Among 12 films with (11-20) faces, an ionisation energy of 6.0 eV (tolerance 0.1 eV) is sought. Each candidate is calculated in turn with LDA using GPAW. Structure relaxation was done separately, with PBE, before these calculations. The band gap of each candidate is known from previous calculations:

```
candidate	crystal structure	film	band gap (eV)
AlGaAsN(11-20)	P3m1	7.1 Å	0.845
GeSnTeS(11-20)	R3m	4.2 Å	0.989
BeCdHgTe3(11-20)	P3m1	8.9 Å	1.163
ZnSiN2(11-20)	P3m1	7.7 Å	1.074
AlInP2(11-20)	R3m	10.1 Å	1.096
AlGaPN(11-20)	P3m1	10.6 Å	0.328
AlP(11-20)	wurtzite	11.7 Å	1.851
CaCN2(11-20)	R-3m	9.3 Å	2.741
KYF4(11-20)	–	8 Å, K at the surface	6.314
ZnTe(11-20)	wurtzite	4.4 Å	2.815
In6BiSb3As2(11-20)	–	7 Å, As at the surface	0.331
ZnS(11-20)	wurtzite	5.8 Å	2.545
```

Earlier results for films with (11-20) faces show that those with a larger band gap mostly have a higher ionisation energy. This guides the choice.

The search starts with CaCN2(11-20), which gives 4.6 eV. Too low. The next choice is KYF4(11-20), whose band gap is larger at 6.314 eV. It yields 8.0 eV. Too high. The next choice is ZnTe(11-20), whose band gap is smaller at 2.815 eV. It yields 5.8 eV. After three runs, no match was found. The results so far and the rule that guided the search place the wanted band gap between 2.815 eV and 6.314 eV, and no untried candidate falls in that range. The closest result was that of ZnTe(11-20), at 5.8 eV.